# Finding a suitable formation energy among crystals that contain calcium

We have 12 crystals that contain calcium and want one whose formation energy is -2.68 eV/atom, give or take 0.10 eV/atom. The formation energy is calculated with GPAW 26.7.0 at the PBE level, one crystal at a time.

Earlier calculations provide the following values of the volume per atom for the candidates.

```
candidate   structure  volume per atom (Å³)
Ca2ZnCdO4      P4/mmm                 13.05
CaHfAl2O6        Imm2                 10.28
CaLiAlAg        F-43m                 20.28
CaSnSO2        P4/mmm                 16.97
CaZrTiPbO6      F-43m                 13.18
Ca2TiSnO6        I4/m                 12.20
CaMgCuS3        P-62m                 21.10
CaMg4Ta         P-6m2                 24.26
Ca2ScNbO6        I4/m                 12.57
CaMgTi2P4      P4/mmm                 18.05
Ca3Ag3BiP2        P-6                 22.40
CaHfTa2O8          P2                 12.74
```

A helpful pattern from earlier results on crystals that contain calcium is that a larger volume per atom usually comes with a higher formation energy. We follow it when choosing. Our first calculation is for CaMgTi2P4, and it gives -0.74 eV/atom. Since the value is too high, we look for a smaller volume per atom. CaHfAl2O6 has 10.28 Å³, and its result is -3.04 eV/atom. If we draw a straight line through the last two results, the target falls at a volume per atom of roughly 11.50 Å³. The closest remaining candidate is Ca2TiSnO6 (12.20 Å³), which gives -2.63 eV/atom. This is close enough, so this crystal is our answer after three runs.